## Tuning the volume per atom of AlBAsN (R3m) by pressure

This section determines the pressure at which the volume per atom of AlBAsN (R3m) reaches 12.46 Å³, within 0.01 Å³, using r2SCAN+rVV10 calculations in VASP 6.6.1. Runs can be carried out at 0, 0.5, 1 and 2 GPa, and at no other setting.

The search begins at 0 GPa, where the result is 12.75 Å³.

It is known that pressure lowers the volume per atom. As the result so far is too high, the search moves to 1 GPa, where the value is 12.59 Å³.

By a linear estimate through the last two points, the target lies at about 1.81 GPa. The next run therefore uses 2 GPa and gives 12.46 Å³.

The result therefore matches the target of 12.46 Å³ within the tolerance, and no further runs are needed.